# Search among crystals of space group C2/m that contain oxygen for a target formation energy

Aim: among 9 crystals of space group C2/m that contain oxygen, find one with a formation energy of −0.8924 eV/atom (tolerance 0.0500 eV/atom). Each candidate is calculated in turn with LDA, using CP2K.

Earlier calculations already give the volume per atom of every candidate. Listed below.

```
candidate     volume per atom (Å³)
Zn2Al2GaInO8                 10.25
Bi4AsIO4                     19.36
Y2ScAg3O6                    14.81
ZnGe2O3                      13.16
Pb2OF2                       18.54
In4PClO4                     17.46
ZrGe3O8                       9.90
MgZnO2                        9.38
GaInCu2O4                    12.08
```

Guide for the search: among crystals of space group C2/m that contain oxygen, the volume per atom and the formation energy have mostly risen together in earlier results, a larger volume per atom going with a higher formation energy.

The first crystal calculated is ZrGe3O8, giving −2.3535 eV/atom. Too low, so next a crystal with a larger volume per atom: Bi4AsIO4 (volume per atom 19.36 Å³), which gives −0.9059 eV/atom. This crystal meets the target of −0.8924 eV/atom. Search ended after two runs.